**Searching among point defects in crystals that contain phosphorus for a wanted change in volume per atom**

Calculations with r2SCAN in VASP are used to identify which of 12 point defects in crystals that contain phosphorus reaches a change in volume per atom of 2.6 %, within 0.2 %, by taking the candidates one at a time. Before the search begins, it helps to recall the distance to the site's neighbours of each candidate, which earlier calculations have already provided. These values are given in the following table.

| candidate | crystal structure | defect | mean distance to neighbours (Å) |
|---|---|---|---|
| In4AsP3 | I-42m | Te-doped, cell of 32 atoms | 2.8713 |
| AlInAsP | Pmm2 | Hg-doped, cell of 32 atoms | 2.5914 |
| TaNb3As2P2 | Cm | W-doped, cell of 24 atoms | 2.5438 |
| Al4InAs2P3 | Imm2 | Ge-doped, cell of 30 atoms | 2.4333 |
| Al2Ga4As3P3 | Pm | Sn-doped, cell of 24 atoms | 2.5754 |
| ThNi2P2 | P4/nmm | 25% Ba | 3.1918 |
| SrSnP | P4/nmm | 12.5% Sb | 2.4585 |
| As2PN5 | Cm | 25% Ge | 1.8057 |
| CuPdP | P-62m | 11.1% S | 2.6062 |
| Al2InAsP2 | P3m1 | 11.1% Cd | 2.5519 |
| ZnSnP2 | I-42d | Ni-doped, cell of 32 atoms | 2.2216 |
| Al3Ga2P5 | R3m | 16.7% Si | 2.2782 |

Earlier results for point defects in crystals that contain phosphorus show that those with a larger distance to the site's neighbours mostly have a larger change in volume per atom as well. This trend guides the choice of which candidate to try next.

Taking SrSnP with 12.5% Sb first, we obtain 0.1 %.

That result is too low, so a crystal with a larger distance to the site's neighbours comes next: ThNi2P2 with 25% Ba, whose distance to the site's neighbours is 3.1918 Å. It gives 2.7 %.

With that, the search is over, since this crystal matches the target within the tolerance after two runs.